For 12 crystals that contain palladium, the net spin moment per atom is calculated successively with PBEsol in FLEUR MaX-R8.1 until one is found with a value of 1.202 μB, within 0.040 μB. Previous calculations have established the density of states near the Fermi level of each candidate, and these values are summarized in the table.

| candidate | structure | DOS within 0.2 eV of the Fermi level (states/eV per atom) |
|---|---|---|
| FePd2Rh | Heusler | 1.368 |
| FeNiPd2 | P2/m | 0.982 |
| Co3Ni2Pd | P3m1 | 1.064 |
| Ni4Pd | C2/m | 1.649 |
| Li2MgMnPd4 | R-3m | 0.249 |
| FePd3 | Cu3Au type | 0.849 |
| MnFeNi4Pd2 | P4/mmm | 0.715 |
| Fe2Co3Pd3 | Fmmm | 0.829 |
| FePd | NiAs type | 0.763 |
| FeNi6Pd | P4/mmm | 1.134 |
| FePdPt2 | I4/mmm | 0.920 |
| Ni3Pd | P4/mmm | 1.581 |

The choice of candidates rests on earlier findings for crystals that contain palladium, according to which their densities of states near the Fermi level and net spin moments per atom mostly vary in opposite directions.

The first calculation concerns Ni4Pd and yields a net spin moment per atom of 0.578 μB.

Because this value is below the target, the next calculation concerns FePdPt2, whose density of states near the Fermi level is lower, at 0.920 states/eV per atom. It returns 0.962 μB.

The value lies below the target. The next candidate is therefore MnFeNi4Pd2, with a lower density of states near the Fermi level of 0.715 states/eV per atom, and its calculation yields 1.213 μB.

This crystal is therefore the one sought, and the search concludes.